The aim is to find the strain along [110] under uniaxial stress at which the density of Pt2Si (I4/mmm) reaches 14.95 g/cm³, within 0.02 g/cm³. This is determined by calculations with HSE06 in the unnamed plane-wave code. Runs can be performed at -2, -1, 0, +1 and +2 %, and at no other setting.

The search starts at 0 %, with a result of 15.10 g/cm³. It is known that stretching a crystal usually lowers its density. As the value was too high, the search moved to +2 %, and the result was 14.95 g/cm³. This lies within the tolerance of the target value, and the search ends here.